Finding the thickness of a film with (111) faces at which V (bcc) has the density of states near the Fermi level we want

The goal is a density of states near the Fermi level of 1.64 states/eV per atom for V (bcc), within 0.01 states/eV per atom. We look for the thickness of a film with (111) faces that gives it. The runs use LDA in VASP. One point on the geometry. The structures come from an earlier relaxation with r2SCAN. The catch is that runs exist for 3.4, 7.7, 12 and 16.2 Å and for nothing in between.

At 16.2 Å, the first run gives 1.68 states/eV per atom. With the extreme setting yielding an excessive value in the first run, the remaining candidates all lie on a single side. The subsequent calculation at 12 Å returns 1.64 states/eV per atom. That is close enough to the target. The search took two runs.